Finding the pressure that gives ScAuH2F2 (R3m) a target volume per atom

The question is at which pressure the volume per atom of ScAuH2F2 (R3m) reaches 13.3 Å³, within 0.1 Å³. I answered it with vdW-DF-cx calculations in SIESTA. For this I'm restricted to runs at 0, 1.5, 3 and 4.5 GPa.

At 4.5 GPa the first calculation gives 12.1 Å³. The current value is too low. I went to 1.5 GPa because pressure lowers the volume per atom, and that run returned 12.8 Å³. From a linear estimate on the last two runs, the target should be at about -0.6 GPa. I went with 0 GPa, the nearest option, and it gives 13.3 Å³. That meets the target within the tolerance, after three runs.

Here are all the runs I just described, in the order I made them:

```
pressure (GPa)  volume per atom (Å³)
4.5                             12.1
1.5                             12.8
0                               13.3
```